### Search for a target band gap among crystals of space group P2

Which of 11 crystals of space group P2 has a band gap of 2.864 eV, within 0.200 eV? To answer this, the band gap is computed with PBE, using VASP 6.6.1, for one candidate at a time. Structural relaxation was done separately, with PBEsol, before the properties were calculated. Before the search, the mean atomic mass of all candidates is known. The values are given below.

```
candidate    mean atomic mass (u)
MgTiTa2O8                    46.8
Sn2Pb                       148.2
HfSiO4                       45.1
YScTaNbO8                    44.6
CdHgW2O8                     67.4
SiCO4                        17.3
YScNb2O8                     37.3
SnCO4                        32.5
CdCuW2O8                     56.0
GeCO4                        24.8
HfTa2Si2Ge4                  98.6
```

Among crystals of space group P2, a higher mean atomic mass has mostly gone with a smaller band gap in earlier results, and the search makes use of this. The search begins with YScNb2O8, and the calculation gives 3.350 eV. Since the result is above the target, a crystal with a higher mean atomic mass is chosen next. This is MgTiTa2O8, whose mean atomic mass is 46.8 u, and its result is 2.816 eV. This is close enough to the target of 2.864 eV, and the search among the crystals ends here.